Worked example: searching crystals that contain aluminium for a given volume per atom

We are given 9 crystals that contain aluminium and need one with a volume per atom of 28.2 Å³, to within 0.8 Å³. Candidates are calculated one by one using r2SCAN in the unnamed code.

For every candidate, the mean atomic mass is known in advance:

| candidate | structure | mean atomic mass (u) |
|---|---|---|
| Al5CoPd3 | Imm2 | 57.01 |
| AlGaIn4Sb6 | P3m1 | 107.21 |
| Ti3Al | P6_3/mmc | 42.65 |
| Al3Cd | P-6m2 | 48.34 |
| AlGaO3 | Cm | 28.94 |
| AlCu2AgTe4 | I-42m | 96.54 |
| Al3InSb4 | Amm2 | 85.35 |
| TaAlCoNi | P4mm | 81.39 |
| AlNi | CsCl type | 42.84 |

Since earlier results for crystals that contain aluminium show that a higher mean atomic mass mostly comes with a larger volume per atom, the mean atomic mass serves as a guide.

1. For TaAlCoNi, the first candidate, the result is 12.7 Å³.
2. To bring the value up, the next candidate has a higher mean atomic mass: AlCu2AgTe4 (96.54 u). It returns 27.7 Å³.

That result matches the target of 28.2 Å³, and the search stops after two runs.